A target mean nearest-neighbour distance among crystals that contain aluminium

This search asks which of 9 crystals that contain aluminium reaches a mean nearest-neighbour distance of 2.31 Å, within 0.02 Å. We use PET-MAD-S 1.6 in UPET 0.3.1 and calculate one candidate at a time.

The mean atomic mass is already known for every candidate and is listed in the table below.

| candidate | structure | mean atomic mass (u) |
|---|---|---|
| Al2In3Sb4P | R3m | 91.64 |
| Al3B2As3P2 | Imm2 | 38.93 |
| Al2GaSb2N | Cm | 63.54 |
| Y2Al3As2 | C2/m | 58.37 |
| NbAl2Ni9 | P4/mmm | 56.26 |
| Hf2AlNi2 | P4/mbm | 100.27 |
| LuAl3C3 | P6_3/mmc | 41.71 |
| AlAg | Pmmn | 67.43 |
| AlIn2P2N | P3m1 | 55.43 |

Among crystals that contain aluminium, earlier results show that the mean nearest-neighbour distance is mostly larger when the mean atomic mass is higher. This guided which candidate we tried.

Our first choice is NbAl2Ni9, with a calculated mean nearest-neighbour distance of 2.49 Å. That lies above the target, so we move to LuAl3C3, which has a lower mean atomic mass of 41.71 u. The calculation gives 2.08 Å. A linear estimate from the last two results points to a mean atomic mass of roughly 49.87 u. Among the crystals not yet calculated, AlIn2P2N is nearest at 55.43 u, and we obtain 2.31 Å. This crystal is therefore the one we set out to find, with 2.31 Å as the target, and no further candidates needed checking.